## Picking one of the single layers that contain selenium by its minimum direct gap

In this exercise we look among 9 single layers that contain selenium for one with a minimum direct gap of 0.89 eV, within 0.02 eV. The minimum direct gap is calculated for one candidate at a time with rVV10 in VASP 6.6.1.

From earlier calculations we know the mean nearest-neighbour distance of each candidate, and these values are collected in the table that follows.

| candidate | mean nearest-neighbour distance (Å) |
|---|---|
| SnBiSbSe4 | 2.943 |
| GeSnSe2 | 2.664 |
| Hf2SeS3 | 2.586 |
| Zr2SeS3 | 2.605 |
| InSbSe3 | 2.821 |
| HfSe2 | 2.707 |
| WMoSe4 | 2.574 |
| SnAs2Te2Se2 | 2.850 |
| SbSe2 | 2.560 |

For single layers that contain selenium, earlier results suggest that a larger mean nearest-neighbour distance mostly goes with a smaller minimum direct gap. This trend helps us decide which candidate to try next. The first candidate is HfSe2, and the calculation gives 1.46 eV. Since we are above the target, the next candidate should have a larger mean nearest-neighbour distance. We choose SnBiSbSe4, whose mean nearest-neighbour distance is 2.943 Å, and get 0.89 eV. This is the crystal we wanted, found after two runs.